Search among crystals that contain vanadium for a target volume per atom

This section searches 10 crystals that contain vanadium for a volume per atom of 16.1 Å³ ± 0.3 Å³. Calculations use PBEsol in the unnamed code, one candidate at a time. Each candidate is listed with its known mean atomic mass.

\begin{tabular}{lrr}
\hline
candidate & structure & mean atomic mass (u) \\
\hline
Nb2V & I4/mmm & 79 \\
VP2 & C2/m & 38 \\
V2SeS & P-6m2 & 53 \\
VMoC2 & P-3m1 & 43 \\
ZrHf2VSi4 & Pmm2 & 76 \\
VFe2N3 & P3m1 & 34 \\
Ca3NbVO8 & Cm & 30 \\
V3Ni4Si & Pm & 52 \\
NbVO4 & P2\_1/c & 35 \\
VZn2Ge & P4/mmm & 64 \\
\hline
\end{tabular}

For crystals that contain vanadium, earlier results indicate that the volume per atom is mostly larger where the mean atomic mass is higher. Candidates are selected accordingly.

1. V2SeS is calculated first. Result: 13.8 Å³.
2. Too low. Next candidate with a higher mean atomic mass: ZrHf2VSi4 (76 u), result 16.3 Å³.

Search complete: this crystal meets 16.1 Å³.